Among 15 crystals of space group P4/mmm that contain oxygen, we looked for one with a minimum direct gap of 3.69 eV, allowing 0.10 eV, and evaluated the candidates one by one with PBEsol in VASP 6.6.1. Earlier calculations give the formation energy of each candidate, listed below.

| candidate | formation energy (eV/atom) |
|---|---|
| ZrSn3O6 | -1.8970 |
| SrZrTeO2 | -2.2461 |
| Mg2HfSnO6 | -2.1585 |
| NaScZr2O6 | -2.9162 |
| Sr3Zr2HfO9 | -3.3983 |
| CaZrAl2O6 | -3.0608 |
| La2ZnSiO6 | -2.8623 |
| Ba2SrZr3O9 | -3.3848 |
| LaTa2AgO7 | -2.5928 |
| NbAlPb2O6 | -2.2482 |
| BaZrAl2O6 | -2.9962 |
| Sr2CaTi3O9 | -3.2613 |
| BaTaNO2 | -2.4208 |
| Ba2HfGeO6 | -2.9053 |
| Ba2TaGaO6 | -2.8006 |

In earlier results for crystals of space group P4/mmm that contain oxygen, the minimum direct gap was mostly smaller where the formation energy was higher. The search uses this as a guide.

For ZrSn3O6, the first candidate, the minimum direct gap is 1.72 eV.

As this falls short of the target, we moved to NaScZr2O6, a crystal with a lower formation energy (-2.9162 eV/atom), which gives 2.00 eV.

The value is below the target, and the next candidate therefore has a lower formation energy. For Sr3Zr2HfO9, with -3.3983 eV/atom, the result is 3.63 eV.

The target, 3.69 eV, is thus matched within the tolerance, and the search ends with this crystal after three runs.